The question addressed here is which of 9 films with (001) faces that contain oxygen has a net spin moment per atom of 0.172 μB, within 0.009 μB. The net spin moment per atom is calculated with r2SCAN in the unnamed plane-wave code for one candidate at a time.

As a starting point, the table below collects the mean nearest-neighbour distance of each candidate, as obtained in earlier calculations.

```
candidate        crystal structure    film  mean nearest-neighbour distance (Å)
Nb2Cu3O8(001)                  P-1  11.5 Å                                1.881
SrCoGe2O6(001)                C2/c   7.9 Å                                1.831
Sr2CrO4(001)                I4/mmm  12.5 Å                                2.100
Sr2FeO3(001)                  Immm  12.4 Å                                2.171
CuWO4(001)                    P2/c   7.5 Å                                1.813
Zn2CuAs2O8(001)                P-1  12.6 Å                                1.745
Ba2CuP2O8(001)                C2/m  13.2 Å                                1.734
Sr2VO4(001)                 I4/mmm  18.8 Å                                2.107
NbNiO4(001)                   P2/c   5.0 Å                                1.853
```

Earlier results for films with (001) faces that contain oxygen show that those with a larger mean nearest-neighbour distance mostly have a larger net spin moment per atom, and this trend guides the choice of candidates.

1. The first crystal calculated is Ba2CuP2O8(001), which gives 0.077 μB.
2. Because the value is below the target, SrCoGe2O6(001) is tried next, since its mean nearest-neighbour distance of 1.831 Å is larger. It returns 0.300 μB.
3. The last two results, joined by a straight line, point to a mean nearest-neighbour distance of about 1.775 Å. The search therefore continues with Zn2CuAs2O8(001), whose mean nearest-neighbour distance of 1.745 Å is the closest among those left, and obtains 0.077 μB.
4. From a straight line through the last two results, the target should correspond to a mean nearest-neighbour distance of roughly 1.782 Å, and the nearest remaining candidate, CuWO4(001) with 1.813 Å, gives 0.167 μB.

It follows that this is the crystal being looked for, found after four runs.